**Finding the thickness of a film with (110) faces that gives TiRu (CsCl type) the wanted work function**

The task is to determine the thickness of a film with (110) faces that brings the work function of TiRu (CsCl type) to 4.71 eV ± 0.01 eV, by calculations with LDA in GPAW. No setting other than 6.4, 8.6, 10.7 and 12.8 Å is available for a run.

Starting at 8.6 Å, the calculation returns 4.84 eV. This is too high, and one run does not show which direction to take. A second run at 12.8 Å gives 4.71 eV. This is within the tolerance, and the search ends.